### The density of crystals that contain tin: locating a target value

The task is to find, among 12 crystals that contain tin, a crystal whose density is 2.46 g/cm³. A deviation of 0.30 g/cm³ is allowed. The calculations use PET-OMat-S in UPET 0.3.1, one crystal after another. Each candidate comes with a known mean atomic mass, shown in the table.

```
candidate	mean atomic mass (u)
SnPb3Se4 (Cmmm)	132.02
InCuSn2 (P-3m1)	103.95
V2NiSnO8 (C2/m)	33.94
ZnSnH6 (Imma)	23.77
PtSn4 (Ccce)	133.98
Ge3Sn (P6_3mc)	84.15
Li2SnN2 (P-3m1)	32.12
Ni3Au5Sn8 (P-3m1)	131.91
Na4SnS4 (P-42_1c)	37.66
CuAuPd2Sn2 (P-3m1)	118.46
SnC (Pmma)	65.36
SnPb4Se4S (C2/m)	129.55
```

To choose, we look at earlier results for crystals that contain tin. There, a higher density mostly goes with a higher mean atomic mass.

First we calculate SnPb3Se4. This gives 7.44 g/cm³.

Too high. We move to a lower mean atomic mass and choose SnC (65.36 u). This gives 5.81 g/cm³.

This is too high. So we pick a crystal with a lower mean atomic mass: ZnSnH6, with 23.77 u. It gives 2.65 g/cm³.

So this is the crystal we wanted. The search took three runs.